Matching a chosen density within crystals of space group P2

One at a time, 15 crystals of space group P2 are calculated with PBEsol in GPAW 26.7.0 until one has a density of 3.26 g/cm³, within 0.20 g/cm³.

The mean atomic mass of each candidate is already known and is listed below.

| candidate | mean atomic mass (u) |
|---|---|
| WMoSi4 | 65.4 |
| Zr2TiSi3O12 | 28.1 |
| Zr2TiMoSi8 | 45.9 |
| AuW2SbO8 | 67.9 |
| HfTi2GeO8 | 39.6 |
| TiSiO4 | 23.3 |
| ScCuW2O8 | 50.3 |
| ZrVMoSi6 | 45.2 |
| SiGeSnO6 | 35.0 |
| ZrTiMoSi6 | 44.8 |
| HfTiMo2Si8 | 53.6 |
| AlCuMo2Se8 | 76.2 |
| SiGeCO6 | 23.2 |
| HfTaMoSi6 | 69.3 |
| MgTa2SiO8 | 45.2 |

Earlier results suggest a rule for crystals of space group P2. Those with a higher mean atomic mass mostly show a higher density, and the next candidate is picked accordingly.

The first candidate is TiSiO4, with a density of 2.46 g/cm³. Too low. The next candidate should have a higher mean atomic mass, so Zr2TiSi3O12 (28.1 u) is tried. It gives 2.94 g/cm³. On a linear estimate the target needs a mean atomic mass of about 31.3 u. Among the remaining candidates, SiGeSnO6 is closest at 35.0 u. Its result is 3.34 g/cm³. Having found the crystal that meets the target, the search stops after three runs.